# Screening crystals of space group Pm by density

This part looks for a crystal among 14 crystals of space group Pm whose density is 9.472 g/cm³, with a tolerance of 0.200 g/cm³. Candidates are calculated one after the other with PET-MAD-S 1.6, using UPET. For every candidate, the mean atomic mass is already available, as shown below.

| candidate | mean atomic mass (u) |
|---|---|
| InCu3Ag2Sn2 | 94.83 |
| ZrHfSi3GeN8 | 38.48 |
| Cu2AgSn | 88.42 |
| AlIn5As4P2 | 80.23 |
| Sc2TaVAl2As2 | 65.70 |
| Mg5Zn5AgAu | 62.77 |
| ZrSi5N8 | 24.55 |
| TaNbAsP | 94.94 |
| Si2Sn | 58.29 |
| ZrCrO5 | 31.89 |
| NbWCN | 75.69 |
| Si3Ge4Pb | 72.75 |
| ZnCd2HgTe2Se2 | 112.99 |
| Y2ScIn3N6 | 54.27 |

Earlier results for crystals of space group Pm show that those with a higher mean atomic mass mostly also have a higher density. This was used to guide the choice of candidates.

Starting with InCu3Ag2Sn2, the density comes out as 8.801 g/cm³.

The value is too low. The next choice is therefore TaNbAsP, which has a higher mean atomic mass of 94.94 u, and its result is 9.470 g/cm³.

This is within the tolerance of the target, so this crystal is the one that was looked for.